The task is to find the biaxial strain in the (111) plane at which ReO3 (ReO3 type) has a density of 7.448 g/cm³, to within 0.009 g/cm³. The answer is sought through PBEsol calculations in VASP. The settings open to calculation are restricted to -3, -2, -1 and 0 %.

The initial run is made at -2 % and gives 7.390 g/cm³.

Given that stretching a crystal usually lowers its density, a value that is too low points towards -3 %. The run at that setting gives 7.453 g/cm³. The result meets the target within the tolerance, and the search stops here, after two runs.